Minimum direct gap screening of crystals that contain indium

The task is to find which of 13 crystals that contain indium has a minimum direct gap of 1.354 eV, within 0.100 eV. We calculate the minimum direct gap one candidate at a time with LDA in FLEUR. Each candidate's mean atomic mass is already known and appears below.

```
candidate,mean atomic mass (u)
Y6GaInN8 (C2/m),51.88
ScZnInO4 (R3m),41.31
InGaZnO4 (R3m),44.85
In3AsP2 (P3m1),80.22
ZnAlInO4 (R3m),38.74
MgGaInO4 (R3m),38.98
Y2Sc2InN5 (C2/m),45.26
In3AsP2 (P6_3mc),80.22
Y2ScInN4 (R-3m),49.20
ScAlGaInO6 (R3),35.25
Al3InN4 (Pm-3m),31.47
AlInAsP (R3m),61.92
Al5InSb6 (P31m),81.69
```

Earlier results for crystals that contain indium show that a higher mean atomic mass mostly goes with a smaller minimum direct gap. This guides the choice of the next candidate.

The search begins with Y6GaInN8. Its minimum direct gap comes out at 0.829 eV.

Too low. The next choice is ScZnInO4, with a lower mean atomic mass of 41.31 u, and it returns 1.921 eV.

The straight line through the two latest results hits the target near a mean atomic mass of 46.80 u. Y2Sc2InN5, at 45.26 u, is the nearest remaining choice and returns 1.179 eV.

From the last two results, a linear estimate gives a mean atomic mass of about 44.33 u. The closest candidate left is InGaZnO4 (44.85 u), which gives 1.295 eV.

That result matches the target within the tolerance, and this crystal is the one the search looks for.